Using VASP 6.6.1 at the rSCAN level, we looked for a crystal among 10 crystals of space group I4/mmm whose minimum direct gap is 0.5 eV, within 0.1 eV, one calculation at a time. The geometries used here come from an earlier relaxation with PBEsol. The mean atomic mass is already known for each candidate:

```json
[
  {"candidate": "Ba3Y2O6", "mean atomic mass (u)": 62.3},
  {"candidate": "Y2In3N5", "mean atomic mass (u)": 59.2},
  {"candidate": "Ba3Bi2O6", "mean atomic mass (u)": 84.2},
  {"candidate": "Y2Sc2InN5", "mean atomic mass (u)": 45.3},
  {"candidate": "Y2Sc3N5", "mean atomic mass (u)": 38.3},
  {"candidate": "Ba2MgI2Cl4", "mean atomic mass (u)": 77.2},
  {"candidate": "Ba3In2O6", "mean atomic mass (u)": 67.1},
  {"candidate": "Y2Ga3N5", "mean atomic mass (u)": 45.7},
  {"candidate": "CsBrF", "mean atomic mass (u)": 77.3},
  {"candidate": "Ba3Sc2O6", "mean atomic mass (u)": 54.4}
]
```

Among earlier results for crystals of space group I4/mmm, those with a higher mean atomic mass mostly have a larger minimum direct gap, which guides the choice here.

For Y2Ga3N5, the first candidate, the minimum direct gap is 0.9 eV.

The value is too high, so the next candidate, Y2Sc3N5, has a lower mean atomic mass (38.3 u). It yields 0.5 eV.

This is the crystal sought, so the search ends here.